Using PBEsol in Quantum ESPRESSO, we determined the biaxial strain in the (001) plane required for the transverse speed of sound of B3AsN2 (I-4m2) to equal 7.01 km/s within 0.01 km/s. Runs are available at -1.6, -0.8, 0, +0.8 and +1.6 % and at no other settings.

An initial calculation at 0 % returned 6.95 km/s. The result lies below the target. To establish the trend, a second point was calculated at +1.6 %, giving 6.85 km/s.

A linear estimate based on the last two runs places the target near −0.96 %. We therefore calculated at −0.8 %, the closest available setting, and obtained 6.98 km/s. From a linear estimate through the last two runs, the target should be reached at roughly −1.35 %. At −1.6 %, the closest accessible setting, the value was 7.01 km/s. The result is within the tolerance, and no further runs were needed. In total the search took four runs.